A search by effective hole mass among crystals of space group P3m1

The task is to find, among 11 crystals of space group P3m1, one with an effective hole mass of 0.10 mₑ, within 0.02 mₑ. Candidates are calculated one by one with vdW-DF-C09 in SIESTA 5.4.2. We start from known values. Earlier calculations give the following band gap for the candidates:

```
candidate   band gap (eV)
Zn2TeSe             0.708
ScGe2SbSe5          0.582
In4Se3S             0.308
ZrHf2Se5S           0.358
CdZnS2              1.346
Al4Te2SeS           0.865
Mg2SeS              2.641
Al3As2P             1.395
ScGe2SbS5           0.631
ScGe2SbTe5          0.351
GaBP2               0.320
```

Earlier data on crystals of space group P3m1 help here. Those with a larger band gap tend to have a larger effective hole mass. So the band gap points to the next candidate.

Al3As2P is calculated first. It gives 0.27 mₑ. The last result is too high. So a crystal with a smaller band gap is next: Al4Te2SeS, with 0.865 eV. It gives 0.32 mₑ. The result for Al4Te2SeS moved away from the target. This goes against the rule of thumb. So the band gap is not all that counts. The search goes on. Since the result is too high, the next candidate has a smaller band gap. This is In4Se3S, with 0.308 eV. Its result: 0.11 mₑ. The tolerance is met, so this is the crystal we wanted.